At which biaxial strain in the (001) plane does SnO2 (I4_1/amd) reach a band gap of 2.16 eV, within 0.01 eV? I worked this out with r2SCAN calculations in the unnamed code. Runs are possible at -1.2, 0, +1.2 and +2.4 % and at no setting in between.

The run at 0 % came first, with 2.33 eV. Too high, but with only one run I couldn't tell which way to move. A second run at +2.4 % gave 2.16 eV. This lands close enough to the target of 2.16 eV, and the search ended after two runs.